The question is this. Which of 10 crystals that contain aluminium has a band gap of 1.1 eV, within 0.2 eV? The band gap is calculated for one candidate at a time, with PBE in Quantum ESPRESSO 7.5.

We begin with known results. Earlier calculations provide the mean nearest-neighbour distance of each candidate, as listed below.

```
candidate    structure  mean nearest-neighbour distance (Å)
LuYAl2O6        P4/mmm                                 2.00
Al3Ag             R-3m                                 2.84
AlIn3Sb4           R3m                                 2.80
TiAl3       Cu3Au type                                 2.81
Nb4AlCdC2        P-6m2                                 2.38
Al2Ga2AsN3        P3m1                                 2.01
Al2O3           Pna2_1                                 1.82
YSc2AlO6            R3                                 2.01
YSc2Al2N5           Cm                                 2.11
ScAlInN3         P-3m1                                 2.20
```

For crystals that contain aluminium, earlier results indicate that the mean nearest-neighbour distance and the band gap tend to move in opposite directions. This informs which candidate to try. The search starts with AlIn3Sb4, which gives 0.0 eV. The value is too low. A smaller mean nearest-neighbour distance is called for, so ScAlInN3 comes next (2.20 Å). The result is 1.0 eV. This is the crystal we were looking for.